The aim is to find, among 14 crystals of three elements, a crystal whose estimated Vickers hardness is 29 GPa within 1 GPa. Each candidate is calculated in turn with PET-OMAD-S+D3(BJ) in UPET.

We list the bulk modulus of the candidates in the table below. The values are taken from earlier calculations.

```
candidate  structure  bulk modulus (GPa)
Si5GeC4          I-4                 182
Si4SnC5         P3m1                 199
Ga2AsP         P-4m2                  75
AlIn2P3         P3m1                  74
GeSn5C6         P31m                 139
Al4InP5          R3m                  83
AlGeP           P3m1                  80
Ga5As4P          R3m                  73
Al4As3P        P-43m                  77
Ga5In3N8        P3m1                 162
Ga6InN7          R3m                 177
Al2AsP           R3m                  80
GaInSb2         Ima2                  50
SiGe5N8         R-3m                 256
```

We rely on a trend found in earlier results for crystals of three elements. A higher bulk modulus there mostly comes with a higher estimated Vickers hardness. This trend informs which candidate to try.

1. The search starts with AlGeP, which gives 6 GPa.
2. Since the value is too low, SiGe5N8 is taken next for its higher bulk modulus of 256 GPa. The result is 29 GPa.

This crystal is the one that was sought. Its value matches the target of 29 GPa within the tolerance.